To find out which share of Se replaced by Te gives ZnHgSe2 (P3m1) a lattice parameter c of 7.178 Å, within 0.020 Å, we carry out a series of PBEsol calculations in VASP. Calculations are available only at the following settings: 0, 16.7, 66.7, 83.3 and 100 %.

The first run, at 0 %, gives 6.878 Å. The opening run was placed at the edge of the range of settings. Its result fell short of the target, which leaves only the settings on one side to explore. Moving to 66.7 % gives 7.177 Å. The result lies within the tolerance of the target value, so no further runs are needed.